We had 10 crystals with the rock-salt structure and wanted one with an elastic constant C11 of 24.02 GPa, give or take 3.00 GPa. Each candidate took its own PET-OMAD-S calculation in UPET 0.3.1, one after the other. From earlier calculations we already had the volume per atom of each candidate, listed below.

```
candidate  volume per atom (Å³)
NaCl                       22.1
LuBi                       29.8
CsI                        55.6
CaTe                       31.1
ZnTe                       22.7
TlBr                       35.2
SnPb                       30.2
MgO                         9.4
SnSb                       28.1
BaSe                       35.3
```

Among crystals with the rock-salt structure, earlier results showed a larger volume per atom mostly going with a lower elastic constant C11, and that guided which candidate we picked. We picked TlBr to start with, and it came out at 49.32 GPa. The value was too high. Next came BaSe, a crystal with a larger volume per atom (35.3 Å³), and it gave 89.51 GPa. BaSe broke the rule of thumb and moved away from the target, so more than volume per atom was at play. The search went on. Since the result was above the target, we moved to a larger volume per atom and took CsI (55.6 Å³), which gave 22.33 GPa. So this was the crystal we had been looking for.